Using the unnamed code with r2SCAN, we vary the biaxial strain in the (010) plane for Cu2SiS3 (Cmc2_1) until its mean nearest-neighbour distance comes to 2.1716 Å, within 0.0007 Å. The available runs cover 0, +0.75, +1.5 and +2.25 % and no other settings.

A first run at +2.25 % yields 2.1862 Å. The value so far is too high. Since stretching a crystal usually moves its atoms apart, the next run moves to +1.5 %. It gives 2.1813 Å. The straight line through the last two results meets the target at roughly +0.02 %. Running at the nearest setting, 0 %, gives 2.1716 Å. The result is close enough to 2.1716 Å, and no further runs are needed.